Tuning the elastic constant C11 of InP (zinc blende) by pressure

The pressure is sought at which the elastic constant C11 of InP (zinc blende) comes to 125.28 GPa, to within 2.00 GPa. Runs use PBEsol with Quantum ESPRESSO. The answer is limited to the computed settings, which are 0, 2, 4 and 8 GPa.

First run: 0 GPa, giving 94.73 GPa.

A value below the target at the end of the range leaves only one direction open. The run with 4 GPa comes next and gives 111.10 GPa.

A straight line through the last two runs reaches the target at about 7.5 GPa. The nearest available setting, 8 GPa, gives 126.00 GPa.

This value is close enough to 125.28 GPa, so no further runs are needed. Total: three runs.

All runs described above are listed below in the order in which they were made.

```json
[
  {"pressure (GPa)": 0, "C11 (GPa)": 94.73},
  {"pressure (GPa)": 4, "C11 (GPa)": 111.10},
  {"pressure (GPa)": 8, "C11 (GPa)": 126.00}
]
```